# Band gap of Mg2SiGeN4 (Pc) as a function of biaxial strain in the (010) plane

Search log for Mg2SiGeN4 (Pc): which biaxial strain in the (010) plane gives a band gap of 3.225 eV, with a tolerance of 0.010 eV? Each point is a PBE+D3 calculation in SIESTA. Only -0.75, 0, +0.75 and +1.5 % are available as settings for the runs.

Run 1, at 0 %, comes out at 3.295 eV.

Above target so far. To find out which way to go, the next run is at +1.5 % and gives 3.152 eV.

Fitting a straight line to the last pair of runs points to about +0.73 %. At +0.75 %, the nearest setting on offer, the result is 3.227 eV.

That is within tolerance, so the search stops here.